For Ga3InSe3S (P3m1), we seek the strain along [1-100] under uniaxial stress that brings the band gap to 0.327 eV, allowing a deviation of 0.020 eV. The values come from GPAW 26.7.0 calculations with PBE. Relaxation of the crystal structures had been carried out with PBE+D3(BJ) before the present calculations. Calculations are available at 0, +1.5, +3 and +4.5 % and at no other settings.

The first run, at +1.5 %, gives 0.446 eV. This is too high. Since a single run does not show in which direction to move, a second run is made at +4.5 %. It gives 0.236 eV. Drawing a straight line through the two latest points, one expects the target at roughly +3.2 %. At +3 %, the nearest setting available, the calculation gives 0.337 eV. Here the result agrees with the target of 0.327 eV to within the tolerance, and the search closes after three runs.